Aim: among 10 crystals of two elements, find one with a minimum direct gap of 2.12 eV, within 0.10 eV. Candidates are calculated one by one with PBEsol+D3 in GPAW. The structures used here were relaxed in advance at the r2SCAN level.

Each candidate's mean atomic mass is known beforehand. The values are as follows.

| candidate | structure | mean atomic mass (u) |
|---|---|---|
| La2O3 | Ia-3 | 65 |
| GeO2 | P3_121 | 35 |
| AlN | wurtzite | 20 |
| SnC | P3m1 | 65 |
| SnO2 | I4_1/amd | 50 |
| AlSb | zinc blende | 74 |
| SiO2 | C222_1 | 20 |
| In2O3 | R-3c | 56 |
| ZnO | rock salt | 41 |
| In2O3 | Ia-3 | 56 |

Among crystals of two elements, a higher mean atomic mass has mostly gone with a smaller minimum direct gap in earlier results. The search uses this as a guide, within crystals of two elements.

1. The search starts with SnC, whose minimum direct gap comes out at 0.80 eV.
2. Below the target, so the search moves to a lower mean atomic mass. SnO2, with 50 u, gives 1.73 eV.
3. Joining the last two points with a straight line gives a mean atomic mass near 44 u. ZnO, with 41 u, is nearest among the rest and gives 2.18 eV.

This crystal is the one sought. The search is complete after three runs.